### Matching a wanted ionisation energy within films with (11-20) faces

We search 12 films with (11-20) faces for an ionisation energy of 6.076 eV, within 0.090 eV. Each candidate is calculated in turn with PBE0@PBE in GPAW 26.7.0. The geometries come from an earlier relaxation with PBE.

The band gap of each candidate is known from earlier calculations. The values are listed below.

```
candidate,crystal structure,film,band gap (eV)
TaGaC2(11-20),R3m,8.6 Å,1.98
SiC(11-20),wurtzite,"7.7 Å, H-capped",4.74
AlP(11-20),wurtzite,3.9 Å,3.72
ZnSiN2(11-20),R3m,9.2 Å,3.18
GaInAsP(11-20),P3m1,6.2 Å,2.32
CdPbSeS(11-20),R3m,4.2 Å,3.41
SrPbCl4(11-20),–,"8 Å, Pb at the surface",5.52
Zn2TeSe(11-20),R3m,8.4 Å,3.20
Sr3Ca2PbCl12(11-20),–,"8 Å, Ca at the surface",6.05
SnPbTeSe(11-20),R3m,4.5 Å,2.36
BeCdTeSe(11-20),P3m1,8.3 Å,3.27
Sr2ClF3(11-20),R3m,8.3 Å,7.14
```

Earlier work on films with (11-20) faces shows a trend. A larger band gap mostly comes with a higher ionisation energy. The next candidate is chosen with this in mind.

1. First comes SrPbCl4(11-20). Its result is 7.653 eV.
2. Too high. The next candidate should have a smaller band gap. GaInAsP(11-20), at 2.32 eV, gives 6.117 eV.

This is the crystal that was looked for. The search took two runs.